For SiGeC (P3m1), which thickness of a film with (11-20) faces gives a surface energy of 1.196 J/m² within 0.010 J/m²? Calculations with PBEsol in GPAW 26.7.0 answer this. The calculations cover 5, 6.6, 8.3 and 9.9 Å. No other settings are available.

Run 1 at 5 Å gives 1.307 J/m². Run one was made at an extreme setting and came out too high. That leaves settings on one side only. 8.3 Å is next, with a result of 1.111 J/m². The target lies between the results at 5 Å and 8.3 Å. Next is 6.6 Å, between them. It gives 1.196 J/m². This is within the tolerance. The search ends after three runs.